Which of these 11 crystals of three elements has a band gap of 1.461 eV, within 0.300 eV? To find out, we calculate the band gap candidate by candidate, with mBJ in VASP 6.6.1. The crystal structures used here had been relaxed beforehand with r2SCAN.

We already know the mean atomic mass of each crystal, and the table gives these values.

| candidate | structure | mean atomic mass (u) |
|---|---|---|
| SrSnO3 | Imma | 51 |
| ZnPbS2 | P3m1 | 84 |
| Al2SiO5 | Cmcm | 20 |
| Sn2SeS3 | Imm2 | 69 |
| MgB2H8 | P4_2nm | 5 |
| MgV2O6 | C2/m | 25 |
| GeSb2Se4 | I-4m2 | 90 |
| Pb4Te3Se | C2/m | 161 |
| MgZnO2 | P-4m2 | 30 |
| AlGa2N3 | I-4m2 | 35 |
| CdPb2Te3 | P-3m1 | 152 |

For crystals of three elements, earlier results suggest a simple trend: the mean atomic mass and the band gap tend to move in opposite directions, so a higher mean atomic mass mostly means a smaller band gap. We let this trend guide the search.

We start the search with CdPb2Te3 and obtain 0.567 eV.

Since the value is too low, the next candidate should have a lower mean atomic mass. We take GeSb2Se4, with 90 u, which gives 0.000 eV.

The result for GeSb2Se4 moved away from the target, against the rule of thumb, so the mean atomic mass is not all that counts. We continue the search. We are below the target, and a crystal with a lower mean atomic mass comes next: Sn2SeS3, at 69 u. Its result is 1.453 eV.

That matches the target of 1.461 eV, so this is the crystal we wanted, and the search is complete after three runs.